The goal is a minimum direct gap of 2.25 eV for TiWO5 (Pmc2_1), within 0.01 eV. We look for the biaxial strain in the (001) plane that gives it. The runs use PBE in GPAW. The catch is that runs exist for -2, -1, 0, +1 and +2 % and for nothing in between.

We start at 0 %. The result is 2.31 eV. We are above the target. To learn which way to move, we run at -1 %. The result is 2.37 eV. Use the last two points for a linear estimate. That gives about +1.0 %. The available setting nearest to it is +1 %, with 2.25 eV. That result falls inside the tolerance. The search ends here, with three runs in total.